We search 11 crystals that contain sulfur for a band gap of 3.299 eV within 0.100 eV. The band gap of each candidate is calculated separately with r2SCAN in VASP 6.6.1. The mean atomic mass is available for all candidates and appears in the following table.

```
candidate  structure  mean atomic mass (u)
Sn3PbS4        Pm-3m                  86.4
TlAsS2          R-3m                  85.9
ZnCu2GeS4       Aem2                  49.2
Mg5SeS4        I-4m2                  32.9
Mg3ZnSeS3       Pmm2                  39.2
CdSnPbS3        P3m1                  89.1
CsLi3S2        P-3m1                  36.3
Na2Se2S       Cmc2_1                  47.2
Ga2S3             Cc                  47.1
MgGeCS          Pmm2                  35.3
Mg3ZnS4         R-3m                  33.3
```

We rely on a trend found in earlier results for crystals that contain sulfur. A higher mean atomic mass there mostly comes with a smaller band gap. This trend informs which candidate to try.

Candidate 1 is CdSnPbS3. Its band gap is 0.660 eV. The value lies below the target. The next choice is Mg3ZnSeS3, with a lower mean atomic mass of 39.2 u. It gives 3.283 eV. This crystal meets the target within the tolerance. The search is complete.